Which of 16 cadmium-doped crystals has a substitution energy of 4.465 eV, within 0.300 eV? The substitution energy is calculated with r2SCAN in the unnamed plane-wave code, one candidate at a time.

Earlier calculations give the following values of distance to the site's neighbours for the candidates:

| candidate | crystal structure | defect | mean distance to neighbours (Å) |
|---|---|---|---|
| Ti2InN | P6_3/mmc | Cd-doped, cell of 32 atoms | 3.0280 |
| AlGa2SbAs2 | P3m1 | Cd-doped, cell of 24 atoms | 2.6403 |
| YSc3Al2N6 | C2 | Cd-doped, cell of 36 atoms | 2.3672 |
| ZrO2 | P4_2/nmc | Cd-doped, cell of 48 atoms | 2.1904 |
| LaGaO3 | R-3c | Cd-doped, cell of 30 atoms | 2.1547 |
| Mg6AlSn | P-6m2 | Cd-doped, cell of 24 atoms | 3.1129 |
| Co | fcc | Cd-doped, cell of 27 atoms | 2.5817 |
| Y2O3 | P-3m1 | Cd-doped, cell of 45 atoms | 2.5302 |
| Ni4CuAuSn2 | R-3m | Cd-doped, cell of 32 atoms | 2.7938 |
| Sc2AlInO6 | R3 | Cd-doped, cell of 40 atoms | 2.2200 |
| Cu2GeS3 | Imm2 | Cd-doped, cell of 30 atoms | 2.5197 |
| GaPt5P | P4/mmm | Cd-doped, cell of 28 atoms | 2.8427 |
| Ag2HgSnTe2Se2 | Fmm2 | Cd-doped, cell of 32 atoms | 2.7799 |
| KZn2BBr2O3 | R32 | Cd-doped, cell of 63 atoms | 2.1667 |
| Mg2AlAgTe4 | I-42m | Cd-doped, cell of 40 atoms | 2.8150 |
| La2Zn2SbAsO2 | P4mm | Cd-doped, cell of 32 atoms | 2.8628 |

Earlier results for cadmium-doped crystals show that a larger distance to the site's neighbours mostly goes with a lower substitution energy. This guides the choice among the candidates. The search starts with Cd-doped AlGa2SbAs2, whose substitution energy comes out as 0.930 eV. To bring the value up, Cd-doped YSc3Al2N6 with a smaller distance to the site's neighbours (2.3672 Å) is calculated next: 4.275 eV. The result is within the tolerance, and this crystal is the one sought.